### On the pressure required for a given lattice parameter a of ReSnS4 (P2/m)

This section seeks the pressure that brings the lattice parameter a of ReSnS4 (P2/m) to 5.250 Å within 0.020 Å, using a series of rev-vdW-DF2 calculations in VASP. The set of settings at which calculations were possible is limited to 0, 2, 4 and 6 GPa.

The starting point is 0 GPa, for which the calculation returns 5.429 Å. Given that the present result is too high, and given that pressure usually shortens the lattice parameters, the appropriate next setting is 2 GPa. It gives 5.264 Å. With this result inside the tolerance, the search is complete after two runs.